At which share of Hf replaced by Nb does the volume per atom of HfN (rock salt) reach 11.51 Å³, within 0.03 Å³? We answer this with SevenNet-l3i5 calculations in SevenNet 0.13.0. The available settings are 0, 25, 50, 75 and 100 %. No other settings can be run.

We start at 50 %. The result is 11.33 Å³. The value is too low, but the direction is not yet known. A second run at 100 % gives 11.04 Å³. From the last two runs, a straight line hits the target at roughly 19 %. At 25 %, the closest setting, the result is 11.49 Å³. This lies within the tolerance of the target. The search took three runs.

The runs appear below in the order in which they were done.

| share replaced (%) | volume per atom (Å³) |
|---|---|
| 50 | 11.33 |
| 100 | 11.04 |
| 25 | 11.49 |